Finding a crystal with a set mean nearest-neighbour distance among crystals that contain germanium

Using PBEsol in Quantum ESPRESSO 7.5, I calculate the mean nearest-neighbour distance of one candidate at a time, looking among 16 crystals that contain germanium for a value of 1.71 Å within 0.05 Å. For guidance, here is the mean atomic mass of each candidate, known beforehand.

```
candidate	mean atomic mass (u)
Si3Ge (Fmm2)	39
Zr4Si7Ge (C2)	53
HgGeO3 (R-3c)	64
TiPdGe (P-62m)	76
SiGe2SnO8 (C2)	35
Li2AgGe (F-43m)	49
TaIr6SiGe (P-6)	159
MgIn2GeN4 (I-4)	48
Si2GeC (Pmn2_1)	35
CoRuSiGe (P2_1)	65
SiGeSnO6 (P2)	35
TaSiGe (P3_212)	94
GePb2 (fluorite)	162
Ge3SnTe4 (Cmmm)	106
V4Ge3SnH4 (P-6m2)	45
CaNi2Ge2 (I4/mmm)	61
```

Guide for the choice: in earlier results for crystals that contain germanium, crystals with a higher mean atomic mass have mostly had a larger mean nearest-neighbour distance. I start with Zr4Si7Ge, which gives 2.64 Å. The result is above the target. Next is SiGe2SnO8, whose mean atomic mass is lower at 35 u. It gives 1.72 Å. This is the crystal I was looking for, so the search ends here.